The task is to identify which of 8 crystals of space group C2 has a transverse speed of sound of 3.3 km/s, within 0.1 km/s. The transverse speed of sound is calculated for one candidate at a time with PET-OMat-S in UPET.

For each candidate, the volume per atom is already known from previous calculations and is listed below.

| candidate | volume per atom (Å³) |
|---|---|
| Ta3Si2Ge4 | 15.863 |
| Si3Ge3N8 | 10.671 |
| Zn3Cd4HgTe8 | 33.708 |
| Ge3Sn3N8 | 13.485 |
| Mg3Zn3Ga4N8 | 12.222 |
| Zr2Ti2Si5Ge3 | 16.219 |
| In2Cu2Se3S | 24.390 |
| Ga4Ag2As2Se3S | 24.600 |

Earlier results for crystals of space group C2 show that those with a larger volume per atom mostly have a lower transverse speed of sound. This guides the choice of the next candidate.

Starting with Zn3Cd4HgTe8, the calculation yields a transverse speed of sound of 1.7 km/s.

With the result too low, a candidate with a smaller volume per atom is selected, namely In2Cu2Se3S at 24.390 Å³. It yields 2.0 km/s.

Since the result falls short of the target, the next candidate should have a smaller volume per atom. This is Ta3Si2Ge4 (15.863 Å³), which gives 3.1 km/s.

Using a linear estimate from the last two results, the target corresponds to a volume per atom of about 14.313 Å³. Ge3Sn3N8 is closest with 13.485 Å³, and its calculation yields 3.3 km/s.

This crystal meets the target of 3.3 km/s within the tolerance and is the one sought.